The question is which of 10 crystals that contain germanium has an effective hole mass of 0.351 mₑ, within 0.030 mₑ. We calculate the effective hole mass one candidate at a time with LDA in VASP 6.6.1. Before these calculations, the structures were relaxed with a different method, rVV10. The minimum direct gap for each candidate is already known from earlier calculations:

```
candidate	minimum direct gap (eV)
Ge4Sn4TeSe7 (Pm)	0.7
MgGeO2 (P4/nmm)	2.1
Ge4PbTe4S (R3m)	0.8
Ge2BrN (Pmn2_1)	1.0
ZnGeO2 (P4/nmm)	2.0
HfGe3Sn2O9 (P4mm)	2.1
Ge4SnTe4S (R3m)	0.7
Ge4TeSeS2 (Pm)	0.8
GeSe (Pnma)	0.8
MgGeSn2O4 (Pm)	2.0
```

Among crystals that contain germanium, those with a larger minimum direct gap mostly have a larger effective hole mass as well, judging by earlier results. That shapes which candidate we try.

1. Our first run is on Ge2BrN, which gives 0.448 mₑ.
2. Above target, so on to Ge4TeSeS2, where the minimum direct gap is smaller (0.8 eV). It gives 0.369 mₑ.

The search ends here after two runs: Ge4TeSeS2 gives 0.369 mₑ, within tolerance of the target of 0.351 mₑ.